**Finding the biaxial strain in the (001) plane that gives Fe4Co2NiPt (C2/m) a target volume per atom**

The goal is a volume per atom of 11.821 Å³, within 0.030 Å³, for Fe4Co2NiPt (C2/m), and the setting we vary is the biaxial strain in the (001) plane. All runs use PET-OMat-S in UPET 0.3.1. Runs are only possible at the following settings: -2, -1, 0, +1 and +2 %.

The first run, at 0 %, gives 11.994 Å³.

Our current value is too high. Physics points the way here: stretching a crystal usually gives it more volume. Following that, we moved to -1 % and obtained 11.823 Å³.

That is close enough to the target of 11.821 Å³, and no further runs are needed.